Which of 12 crystals of space group P-3m1 has a minimum direct gap of 1.74 eV, within 0.20 eV? The minimum direct gap is calculated with mBJ in VASP 6.6.1, one candidate at a time. Relaxation of the structures was done separately, with PBEsol, before the present calculations. For all candidates, the mean atomic mass is known in advance. The values are as follows.

\begin{tabular}{lr}
\hline
candidate & mean atomic mass (u) \\
\hline
Sc2O3 & 27.58 \\
BaMg2As2 & 67.16 \\
K2PtC2 & 59.46 \\
Lu2O3 & 79.59 \\
Cs2PtC2 & 96.98 \\
KNaSeO4 & 29.29 \\
Sr2HfSnS6 & 66.48 \\
RbNaSeO4 & 35.92 \\
GaIn2N3 & 56.90 \\
CaMg2Sb2 & 66.44 \\
Zr2SN2 & 48.50 \\
CsNaSeO4 & 42.70 \\
\hline
\end{tabular}

In earlier results for crystals of space group P-3m1, the mean atomic mass and the minimum direct gap mostly move in opposite directions: a higher mean atomic mass comes with a smaller minimum direct gap. The search uses this.

1. The calculation for Sc2O3, the first candidate, yields 5.04 eV.
2. Since the value is too high, the search moves to a higher mean atomic mass. GaIn2N3, with 56.90 u, gives 1.73 eV.

The target was 1.74 eV. This crystal meets it within the tolerance, so the search stops here.